**Finding the strain along [0001] under uniaxial stress that gives Ti4AlN3 (P6_3/mmc) a set density**

We want the strain along [0001] under uniaxial stress at which the density of Ti4AlN3 (P6_3/mmc) reaches 4.799 g/cm³, within 0.009 g/cm³. PBEsol calculations in VASP answer this. We can run the calculation only at -3, -1.5, 0, +1.5 and +3 %.

The first run, at 0 %, gives 4.885 g/cm³.

Here stretching a crystal usually lowers its density. Our result is too high, so +3 % is the sensible next step. It yields 4.794 g/cm³. Target met: +3 % yields 4.794 g/cm³. This takes two runs.